Identification of a crystal with a specified density among crystals of space group R32

Among 13 crystals of space group R32, one with a density of 4.72 g/cm³, within 0.20 g/cm³, is sought. The density is calculated for one candidate at a time at the PBE level with CP2K. The mean atomic mass of each candidate, known beforehand, is listed below.

| candidate | mean atomic mass (u) |
|---|---|
| LaFe2SbO6 | 46.8 |
| LuInO3 | 67.6 |
| Y2Mg | 67.4 |
| SrAl2SnO6 | 35.6 |
| GaBiO3 | 65.3 |
| KLiNb2O6 | 32.8 |
| ScAlO3 | 24.0 |
| InBiO3 | 74.4 |
| KLiTa2O6 | 50.4 |
| Sc2NbPbO6 | 48.6 |
| Cr3Ga2Mo3 | 72.9 |
| AlBiO3 | 56.8 |
| SrSc2NbO6 | 36.6 |

Candidates are selected on the basis that, for crystals of space group R32, earlier results mostly link a higher mean atomic mass with a higher density.

A value of 3.86 g/cm³ is obtained for ScAlO3, the first candidate. A higher mean atomic mass is sought next because the value is too low, and KLiNb2O6, with a mean atomic mass of 32.8 u, gives 4.39 g/cm³. Linear estimation based on the last two results indicates a mean atomic mass of roughly 38.3 u. The candidate nearest to this, SrSc2NbO6 at 36.6 u, results in 4.63 g/cm³. With this value, the target of 4.72 g/cm³ is reached, and this crystal was taken as the answer after three runs.